The search covers 11 crystals of space group R3m. The goal is an elastic constant C13 of 37.56 GPa, within 0.80 GPa. One by one, candidates get a PET-MAD-S 1.6+D3(BJ) calculation in UPET 0.3.1.

Earlier calculations give the mean nearest-neighbour distance of each candidate. The table lists them.

\begin{tabular}{lr}
\hline
candidate & mean nearest-neighbour distance (Å) \\
\hline
In8As5P3 & 2.58 \\
Al5AsP4 & 2.37 \\
BiSbS3 & 2.73 \\
LiBiNF & 2.14 \\
BiSbSe3 & 2.85 \\
GaInS2 & 2.43 \\
BiSbTe3 & 3.06 \\
Sc4GaN5 & 2.05 \\
MgCd4Te3Se2 & 2.69 \\
ScSbTeSe2 & 2.76 \\
Zn4SnSe2S3 & 2.40 \\
\hline
\end{tabular}

A rule of thumb guides the next pick. In earlier results for crystals of space group R3m, those with a larger mean nearest-neighbour distance mostly have a lower elastic constant C13. The search begins with BiSbTe3. The calculation gives 19.09 GPa. To bring the value up, we need a smaller mean nearest-neighbour distance. ScSbTeSe2 has 2.76 Å and gives 21.99 GPa. That falls short. Next is In8As5P3, whose mean nearest-neighbour distance is smaller at 2.58 Å. The calculation yields 37.07 GPa. This crystal is the one that was sought, and the search stops.